Picking out one of the crystals of three elements by its Debye temperature

The goal is a Debye temperature of 195 K, with a tolerance of 20 K, among 11 crystals of three elements. We work through them one by one with PET-OMat-S calculations in UPET 0.3.1.

So before starting, here is the mean nearest-neighbour distance of each candidate, as found in earlier calculations.

| candidate | mean nearest-neighbour distance (Å) |
|---|---|
| LiBeAs (P4/nmm) | 2.44 |
| KNiF3 (cubic perovskite) | 2.20 |
| NiWSi4 (C2/m) | 2.37 |
| Ti4Fe3Co (Im-3m) | 2.56 |
| Si4GeC5 (R3m) | 1.90 |
| Fe2PdPt (P4mm) | 2.58 |
| Ir2RuSi6 (I4/mmm) | 2.46 |
| Al2PN (R3m) | 2.04 |
| Ge5Sn2C (R3m) | 2.38 |
| Mn2FeNi (P2/m) | 2.50 |
| MgHfAs2 (I-42d) | 2.61 |

Among crystals of three elements, a larger mean nearest-neighbour distance has mostly gone with a lower Debye temperature in earlier results, so we can use the mean nearest-neighbour distance as a guide.

For the first run we take KNiF3 and get 447 K. Since that's too high, we look for a larger mean nearest-neighbour distance. For Ir2RuSi6 the mean nearest-neighbour distance is 2.46 Å, and the result is 328 K. The value is above the target, so we move to MgHfAs2, with its larger mean nearest-neighbour distance of 2.61 Å. It gives 184 K. That is within the tolerance, so this crystal is the one we were looking for, found after three runs.